To identify which of 14 crystals that contain zirconium has an elastic constant C13 of 140.81 GPa, within 6.00 GPa, candidates are calculated singly with SevenNet-l3i5 in SevenNet. Values of mean nearest-neighbour distance for all candidates are available from previous calculations:

| candidate | structure | mean nearest-neighbour distance (Å) |
|---|---|---|
| ZrTiZn2O6 | R3 | 1.9830 |
| ZrSn2PbO6 | P4/mmm | 2.2772 |
| ZrZnO3 | R3c | 2.0272 |
| ZrSnSe4 | P-4m2 | 2.7089 |
| Zr2SnPbO6 | P4/mmm | 2.2742 |
| CaZrAu2Sn2 | R3m | 2.8240 |
| ZrWN2 | P-6 | 2.1485 |
| Ce3ZrO8 | P4/mmm | 2.3194 |
| Zr2HfGeSe8 | P-42m | 2.6444 |
| ZrW3C4 | R-3m | 2.2069 |
| Zr3C2 | R-3c | 2.3292 |
| CaZrCu2Sn2 | R3m | 2.6987 |
| Ba2ZrVS6 | P-3m1 | 2.6133 |
| ZrSnPb2O6 | P4/mmm | 2.2447 |

Among crystals that contain zirconium, those with a larger mean nearest-neighbour distance have mostly had a lower elastic constant C13 in earlier results, and the search uses this as a guide.

First, CaZrCu2Sn2 is calculated. Its elastic constant C13 is 48.72 GPa. Since the value falls short of the target, a crystal with a smaller mean nearest-neighbour distance is chosen next. This is Zr3C2, at 2.3292 Å, which gives 140.93 GPa. This lies inside the tolerance, which identifies this crystal as the one sought.